### Candidate search by transverse speed of sound across crystals of two elements

Using UPET 0.3.1 with PET-OMat-S, 12 crystals of two elements are screened one at a time for a transverse speed of sound of 2.25 km/s, within 0.20 km/s. Earlier calculations give the mean nearest-neighbour distance for every candidate, as listed below.

| candidate | mean nearest-neighbour distance (Å) |
|---|---|
| In2Ni (I4/mcm) | 2.734 |
| SiC2 (P3m1) | 1.724 |
| TaNb (Cmmm) | 2.865 |
| TaFe3 (Fm-3m) | 2.560 |
| Ni2Sn (P6_3/mmc) | 2.529 |
| Nb4C5 (I4/m) | 2.184 |
| Co4Ir (C2/m) | 2.480 |
| Pd3Ir (C2/c) | 2.702 |
| Th5Sn3 (P6_3/mcm) | 3.217 |
| W5Mo2 (C2/m) | 2.750 |
| NbP (rock salt) | 2.546 |
| AlN (rock salt) | 2.034 |

Earlier results for crystals of two elements show that those with a larger mean nearest-neighbour distance mostly have a lower transverse speed of sound. This guides the choice of candidates.

1. A first calculation for Co4Ir returns 2.87 km/s.
2. That is too high, so a crystal with a larger mean nearest-neighbour distance is next: TaFe3, with a mean nearest-neighbour distance of 2.560 Å. It gives 2.49 km/s.
3. With the result too high, the search moves to Pd3Ir, whose mean nearest-neighbour distance is 2.702 Å, a larger value. It yields 2.24 km/s.

That matches the target of 2.25 km/s, and the search ends after three runs.